The task was to find a crystal with an ionisation energy of 5.752 eV, within 0.060 eV, among 16 films that contain indium. Calculations used r2SCAN in VASP, one crystal after another. Earlier calculations gave the band gap of each candidate. The table lists them.

```
candidate	crystal structure	film	band gap (eV)
AlInP2(110)	I-42d	8.0 Å	1.839
GaIn2SbAs2(010)	Imm2	12.9 Å	0.827
GaIn2Sb3(010)	Imm2	20.3 Å	0.455
LiInO2(110)	I4_1/amd	7.7 Å	1.829
LiInSi2O6(001)	C2/c	7.6 Å	2.148
GaInAs2(11-20)	R3m	4.2 Å	1.910
ScInO3(11-20)	P3m1	6.7 Å	2.425
AlGa3InP5(11-20)	R3m	7.8 Å	1.602
Sc4InN5(010)	Immm	9.0 Å	1.129
MgInBr3(001)	Pnma	15.1 Å	2.292
InBiS2(010)	P2_1/m	11.1 Å	0.679
InAs(110)	zinc blende	6.4 Å	0.733
Ga2In2AsN3(11-20)	R3m	7.1 Å	0.599
InCl(001)	Cmcm	11.2 Å	1.999
AlIn4Sb5(010)	Cm	4.6 Å	1.399
YGaIn2N4(010)	Cm	8.9 Å	0.922
```

The choice followed earlier results for films that contain indium. In these, the ionisation energy was mostly higher where the band gap was larger.

AlGa3InP5(11-20) was calculated first. The ionisation energy was 5.656 eV. This was too low. We picked LiInO2(110), with a larger band gap of 1.829 eV. The result was 5.401 eV. LiInO2(110) moved the result away from the target, contrary to the rule. Other things besides band gap mattered. The search went on. Being too low, this result points to a crystal with a larger band gap. The choice falls on MgInBr3(001) (2.292 eV), which yields 5.899 eV. We drew a straight line through the last two results. It reached the target at a band gap of about 2.155 eV. The closest remaining candidate was LiInSi2O6(001) (2.148 eV). It gave 6.253 eV. Against the rule of thumb, LiInSi2O6(001) took us further from the target. Clearly band gap was not the only factor. The search continued. Since the result is too high, we pick a crystal with a smaller band gap, namely AlInP2(110) (1.839 eV), and get 5.792 eV. This was the one. It met the target of 5.752 eV, and the search ended after five runs.